### Search over biaxial strain in the (001) plane for a set in-plane stress of PdPtSiGe (Pm)

The question is which biaxial strain in the (001) plane brings the in-plane stress of PdPtSiGe (Pm) to 2.165 GPa, within 0.500 GPa. Calculations with PBEsol in VASP answer it. The set of possible settings is limited to -2, -1, +1 and +2 %.

The first run, at +2 %, gives 4.300 GPa.

So far the result is too high. Since more stretching needs more tensile stress, the next setting is +1 %. It gave 2.260 GPa. This is within the tolerance. The search ends.